## Searching films that contain aluminium for a chosen ionisation energy

This example searches 9 films that contain aluminium for an ionisation energy of 6.67 eV, within 0.02 eV. Using VASP with HSE06, we calculate the candidates one by one. The crystal structures were relaxed beforehand with PBEsol, a different method from the one used for these values.

For each candidate, the band gap is known from earlier calculations:

```
candidate	crystal structure	film	band gap (eV)
Al2InP3(010)	Imm2	5.9 Å	0.98
Al2In2PN3(010)	Cm	7.0 Å	2.07
Al5SbAs4(100)	I-4m2	8.2 Å	1.42
Al5InAs6(010)	Cm	12.2 Å	1.61
Al5GaN6(10-10)	–	9 Å, Al at the surface	4.09
Al3In2P5(11-20)	R3m	6.0 Å	1.18
Al2SbAs(11-20)	R3m	10.5 Å	1.05
AlInAsP(11-20)	P3m1	8.2 Å	2.35
Al2GaAs3(100)	I-4m2	6.0 Å	0.85
```

Among films that contain aluminium, earlier results show a general pattern: where the band gap is larger, the ionisation energy is mostly higher as well. This helps guide the search.

1. Our first choice is Al2SbAs(11-20), and its ionisation energy turns out to be 5.39 eV.
2. Below the target: a larger band gap is needed, and Al5GaN6(10-10), at 4.09 eV, gives 6.68 eV.

This crystal therefore meets the target, and the search stops after two runs.